The aim was to identify, among 13 crystals of two elements, a crystal whose minimum direct gap equals 2.4 eV to within 0.2 eV. Calculations at the optB86b-vdW level were run with VASP 6.6.1 for one candidate at a time. All structures had been relaxed previously, using r2SCAN+D3(BJ).

The mean atomic mass was available for every candidate in advance and is tabulated below.

| candidate | structure | mean atomic mass (u) |
|---|---|---|
| GeF4 | C2/c | 29.7 |
| GaTe | P-6m2 | 98.7 |
| ZrS2 | P6_3mc | 51.8 |
| C5F4 | P2_1/c | 15.1 |
| PCl2 | P-1 | 34.0 |
| AlSe | P6_3mc | 53.0 |
| CO2 | R-3c | 14.7 |
| HfS2 | P6_3mc | 80.9 |
| SiF4 | C2/c | 20.8 |
| As2Te3 | C2/m | 106.5 |
| ZrBr4 | P2/c | 82.2 |
| SnBr4 | P2_1/c | 87.7 |
| PBr2 | P-1 | 63.6 |

For crystals of two elements, it was found earlier that the minimum direct gap is mostly smaller where the mean atomic mass is higher. This trend is used in selecting candidates.

A first calculation for ZrBr4 gave 2.8 eV.

The value exceeds the target. Accordingly, SnBr4, whose mean atomic mass is higher at 87.7 u, was calculated next and yielded 2.4 eV.

The target of 2.4 eV is thus met within the tolerance, and the search is concluded after two runs.